We screened 15 crystals of space group R-3m for a Debye temperature of 218.8 K, within 20.0 K, by calculating one candidate at a time with MACE-MPA-0 in MACE.

The table below gives the known mean atomic mass of each candidate.

| candidate | mean atomic mass (u) |
|---|---|
| Zr2W3N5 | 80.4 |
| ScZn2Al3O8 | 27.5 |
| NbV4N5 | 36.7 |
| Sn2SeO3 | 60.7 |
| Ta2Al3Ni | 83.6 |
| Lu2BiAs | 158.5 |
| ZnPtO2 | 73.1 |
| CdPbSe2 | 119.4 |
| HfVO4 | 48.9 |
| YSc2InN4 | 43.7 |
| AlInBi2 | 139.9 |
| Sn2SeS | 87.1 |
| CuRu | 82.3 |
| Cu3Rh | 73.4 |
| ZrVN2 | 42.5 |

Candidates were chosen according to earlier findings for crystals of space group R-3m, in which a higher mean atomic mass mostly accompanied a lower Debye temperature.

First, 180.9 K was obtained for CdPbSe2. Since the value fell short of the target, the next candidate was chosen with a lower mean atomic mass. The calculation for Sn2SeS (87.1 u) yielded 212.5 K. The search among crystals ended here, as this candidate matched the target within the tolerance.